**Finding the biaxial strain in the (0001) plane that gives AlGaInN3 (P3m1) the wanted density**

We searched for the biaxial strain in the (0001) plane that brings the density of AlGaInN3 (P3m1) to 5.32 g/cm³ within 0.01 g/cm³, calculating each setting with PET-OMat-S in UPET. The available runs are restricted to 0, +0.75, +1.5 and +2.25 %, and intermediate settings were not computed.

A first calculation at 0 % yields 5.50 g/cm³. It is known that stretching a crystal usually lowers its density. As the value so far is too high, the search turned to +0.75 %, where the result was 5.44 g/cm³. The last two runs, joined by a straight line, suggest roughly +2.25 %, and the nearest setting we could use, +2.25 %, yields 5.33 g/cm³. With 5.33 g/cm³ at +2.25 %, the target of 5.32 g/cm³ is met, and the search ends after three runs.